**Identifying crystals that contain tin with a target band gap**

From a pool of 13 crystals that contain tin, one candidate at a time is calculated with PBEsol in FLEUR, with the goal of finding a band gap of 0.7 eV to within 0.1 eV. All structures had been optimised with PBE+D3(BJ) before the present calculations. Known values of the mean atomic mass for all candidates are summarised as follows.

| candidate | mean atomic mass (u) |
|---|---|
| SnSeS (P6_3mc) | 76.6 |
| SnS2 (P6_3mc) | 60.9 |
| MgSnO2 (Imma) | 43.8 |
| NbSnS4 (P2/m) | 56.6 |
| SnSe2 (P6_3/mmc) | 92.2 |
| CdSnO2 (I4mm) | 65.8 |
| SnTeSe (P6_3mc) | 108.4 |
| SnPbP2 (R3m) | 97.0 |
| SnSe2 (CdI2 type) | 92.2 |
| SnSe2 (Pa-3) | 92.2 |
| PtSnSe2S2 (Pm) | 89.3 |
| ZnSnO2 (P4/nmm) | 54.0 |
| HfSnSe2S2 (Pm) | 86.5 |

Previous results for crystals that contain tin reveal an inverse correlation: those with a higher mean atomic mass mostly exhibit a smaller band gap. This informs the order of evaluation. The initial calculation, for SnSe2 (Pa-3), returns a band gap of 0.0 eV. With the value too low, a lower mean atomic mass is sought, and CdSnO2 (65.8 u) is selected. It returns 0.6 eV. As this matches the target within the tolerance, the crystal sought has been found and the search terminates.